I look for the pressure that gives TaNbO4 (Pmn2_1) a volume per atom of 11.25 Å³, within 0.05 Å³. Method: PBEsol, run in VASP 6.6.1. I have no settings other than 0, 5, 10 and 20 GPa to work with.

I begin with 20 GPa and get 10.63 Å³.

So far the result is too low. I know that pressure lowers the volume per atom. That points to 10 GPa, and there I got 11.28 Å³.

This is close enough to 11.25 Å³. The search ends after two runs.

An interpolation between runs puts 11.25 Å³ at about 10.46 GPa.